Reaching a set density in VC (rock salt) by varying the biaxial strain in the (001) plane

Which biaxial strain in the (001) plane puts the density of VC (rock salt) at 6.04 g/cm³, within 0.02 g/cm³? Calculations with r2SCAN in VASP settle it. Runs are only available at -2, -1, 0, +1 and +2 %.

Starting at 0 %: 5.86 g/cm³.

Since stretching a crystal usually lowers its density and the value so far is too low, -1 % is the next setting to try. It gives 5.95 g/cm³.

A straight line through the last two runs reaches the target at about -2.0 %. The nearest available setting is -2 %, which gives 6.04 g/cm³.

That is within the tolerance, so the search stops here.